SevenNet-l3i5 calculations in SevenNet, one candidate at a time, seek a maximum zone-centre phonon frequency without LO shift of 267.5 cm⁻¹ (within 20.0 cm⁻¹) among 9 crystals that contain strontium.

For each candidate, the bulk modulus from earlier calculations is as follows.

| candidate | structure | bulk modulus (GPa) |
|---|---|---|
| BaSrAs | I4/mmm | 22.9 |
| Sr2Cd5Ni5 | P-6m2 | 62.5 |
| Sr2CdReO6 | Fm-3m | 126.3 |
| SrSc2HfGe2 | I4mm | 62.7 |
| Sr2NiCuP2 | P-6m2 | 69.5 |
| Sr3ZrNb2O9 | P-3m1 | 164.9 |
| Sr3FeWO7 | I4mm | 111.7 |
| Sr3ZrRuO7 | I4mm | 133.9 |
| BaSrCdP2 | Cmc2_1 | 40.5 |

For crystals that contain strontium, earlier results link a higher bulk modulus mostly to a higher maximum zone-centre phonon frequency without LO shift. The search uses this to choose candidates.

Starting with Sr3ZrNb2O9 gives 728.6 cm⁻¹. The result is too high, so Sr2NiCuP2 follows, with a lower bulk modulus of 69.5 GPa. It yields 260.6 cm⁻¹. This crystal meets the target 267.5 cm⁻¹ within the tolerance and ends the search after two runs.